## Which biaxial strain in the (001) plane gives YSe (rock salt) the in-plane stress we want?

For YSe (rock salt), which biaxial strain in the (001) plane gives an in-plane stress of -2.77 GPa, within 0.50 GPa? I find out by running PBEsol calculations in the unnamed plane-wave code. You can choose among -2, -1, +1 and +2 %, since these are the settings at which runs can be done.

The first calculation is at +1 %. It gives 2.25 GPa.

The value so far is too high. Since more stretching needs more tensile stress, I know which side to search on, and I try -1 % next. It gives -2.60 GPa.

This meets the target of -2.77 GPa within the tolerance, and the search stops.